For GaN (wurtzite), we searched for the biaxial strain in the (0001) plane yielding a mean nearest-neighbour distance of 1.9325 Å within 0.0010 Å, with each run calculated at the r2SCAN+D3(BJ)-ATM level in the unnamed code. Runs can be carried out only at -1.5, -0.75, 0, +0.75 and +1.5 %, with no intermediate settings.

We began at +0.75 %, which yields 1.9507 Å. It is known that stretching a crystal usually moves its atoms apart. As the value reached so far is too high, the search moves to the side this points to, where −0.75 % gives 1.9327 Å. The target is met at −0.75 %, where we obtain 1.9327 Å, after a total of two runs.